Finding the pressure at which InSb (P4/mmm) reaches a target maximum zone-centre phonon frequency without LO shift

For InSb (P4/mmm), we look for the pressure that gives a maximum zone-centre phonon frequency without LO shift of 152 cm⁻¹ within 1 cm⁻¹. Each run is a calculation with PBEsol in SIESTA. Each run must use one of the following settings: 0, 0.5, 1 and 1.5 GPa.

A first calculation is made at 0 GPa. The result is 148 cm⁻¹. An extreme setting was tried first. Its result falls short of the target, which leaves settings on one side only. Next: 0.5 GPa, with 151 cm⁻¹. With this value the target of 152 cm⁻¹ is met within the tolerance, and the search is finished.